Selection of a crystal from crystals that contain rhenium by its Young's modulus

This search covers 12 crystals that contain rhenium. It looks for a Young's modulus of 323.08 GPa, within 10.00 GPa. Each run is a PET-MAD-S 1.6 calculation in UPET for a single candidate. For each candidate, the formation energy was calculated earlier. The table below collects these values.

```
candidate          formation energy (eV/atom)
Re3WTe4S4 (R3m)                         −0.49
NbRe3Te4S4 (R3m)                        −0.59
TaVRe2 (P2/m)                           −0.25
YRe2GeC (Cmcm)                          −0.38
TiRe3Te4S4 (R3m)                        −0.63
Re3MoTe4S4 (R3m)                        −0.53
TaRe3Te4S4 (R3m)                        −0.58
MgReN2 (P6_3/mmc)                       −0.55
ReW7 (P-4m2)                             0.10
RbReN2F2 (C2/c)                         −1.28
AlRe3 (Fm-3m)                           −0.02
Zr3HfRe8 (P3m1)                         −0.42
```

Among crystals that contain rhenium, a higher formation energy mostly goes with a higher Young's modulus. Earlier results show this. The search uses it as a guide.

TaRe3Te4S4 is calculated first. It gives 74.69 GPa. Since the value is too low, ReW7 follows. Its formation energy of 0.10 eV/atom is higher. The calculation gives 325.14 GPa. The tolerance is met. This crystal is the result of the search.